Target: an ionisation energy of 5.67 eV for Al2PN (P3m1), to within 0.03 eV, by varying the thickness of a film with (11-20) faces. Calculations were done with PBE in VASP 6.6.1. Only 3.5, 5.2, 7 and 8.7 Å can be used as settings for the runs.

At 8.7 Å the result is 5.06 eV.

Starting from an extreme setting gave a value below the target. That leaves only the settings on one side, and 7 Å comes next, at 5.32 eV.

Since the last step did not go far enough, we went on to 5.2 Å. It gives 5.38 eV.

That step went the right way but not far enough, so we moved on to 3.5 Å, which gives 5.69 eV.

Close enough to 5.67 eV, so the search is complete.